The task: find the share of Mg replaced by Li at which MgAg (CsCl type) has a mean nearest-neighbour distance of 2.778 Å, to within 0.009 Å. Each run is a PET-OMat-S calculation in UPET. The choice is limited to 0, 25, 50, 75 and 100 %, the only settings at which runs can be made.

Start with 75 %: the result is 2.798 Å. We are too high, and a single run says nothing about the direction. So we also run at 50 %, which gives 2.833 Å. Draw a straight line through the last two results: it hits the target near 89 %. The nearest setting we can use is 100 %, and it gives 2.755 Å. The target of 2.778 Å lies between the results for 75 % and 100 %, yet both miss the tolerance. We therefore report 75 %, the closer one, with 2.798 Å. Drawing a line between the two results, we would reach the target near 87 %.